Biaxial strain in the (10-10) plane required for a given in-plane stress in Li9P2N (R-3m)

Calculations (PBEsol, VASP) are used to find at which biaxial strain in the (10-10) plane the in-plane stress of Li9P2N (R-3m) equals 2.28 GPa, to within 0.30 GPa. Calculations can be carried out at -3, -1.5, +1.5 and +3 % and at no other settings.

At -1.5 %, -1.50 GPa is obtained. Because more stretching needs more tensile stress, and the value obtained so far is too low, the search was moved to +1.5 %. This run gave 1.26 GPa. By a straight line through the two latest results, the target lies at about +2.6 %. The run at +3 %, nearest to it, gives 2.30 GPa. This falls within the tolerance, so no further settings were tried.